# Finding the biaxial strain in the (100) plane that gives AlGa7As8 (Cm) a target in-plane stress

The aim is to find the biaxial strain in the (100) plane at which AlGa7As8 (Cm) has an in-plane stress of 1.22 GPa (tolerance 0.30 GPa). Calculations were run with PBE in GPAW 26.7.0. The available settings are limited to -2, -1, +1 and +2 %.

A first calculation at +2 % returns 2.60 GPa. The current value is too high, and more stretching needs more tensile stress. The search therefore continued with −1 %, which produced −1.53 GPa. The last two runs, joined by a straight line, point to about +1.0 %. Taking the nearest available setting, +1 %, gives 1.39 GPa. The value is accepted, being within the tolerance, and the search ends.